Among 12 crystals with the zinc-blende structure, the workflow seeks one with a band gap within 0.09 eV of 4.23 eV, calculating the band gap with GLLB-SC in GPAW for one candidate at a time. Geometries were relaxed with PBE in a preceding step.

Candidates and their known mean atomic mass:

<table>
<tr><th>candidate</th><th>mean atomic mass (u)</th></tr>
<tr><td>AgCl</td><td>71.66</td></tr>
<tr><td>GaP</td><td>50.35</td></tr>
<tr><td>AlP</td><td>28.98</td></tr>
<tr><td>BeSe</td><td>43.99</td></tr>
<tr><td>AgI</td><td>117.39</td></tr>
<tr><td>AlN</td><td>20.49</td></tr>
<tr><td>AlSb</td><td>74.37</td></tr>
<tr><td>ZnSe</td><td>72.18</td></tr>
<tr><td>HfC</td><td>95.25</td></tr>
<tr><td>AlAs</td><td>50.95</td></tr>
<tr><td>GaN</td><td>41.87</td></tr>
<tr><td>GeC</td><td>42.32</td></tr>
</table>

Among crystals with the zinc-blende structure, earlier results show that a higher mean atomic mass mostly goes with a smaller band gap. This guides the choice of candidates.

The first candidate is AgI, with a band gap of 2.53 eV.

Since the value is too low, the next candidate is AlSb, whose mean atomic mass is lower (74.37 u). Result: 2.11 eV.

AlSb runs against the heuristic: its result lies further from the target. Other factors than mean atomic mass matter, so the search continues. To raise the result, AlN is tried, with a lower mean atomic mass of 20.49 u. It gives 5.98 eV.

A straight line through the last two results puts the target at a mean atomic mass of about 44.85 u. Of the remaining candidates, BeSe comes nearest (43.99 u) and gives 4.28 eV.

This is the crystal being looked for. The search ends after four runs.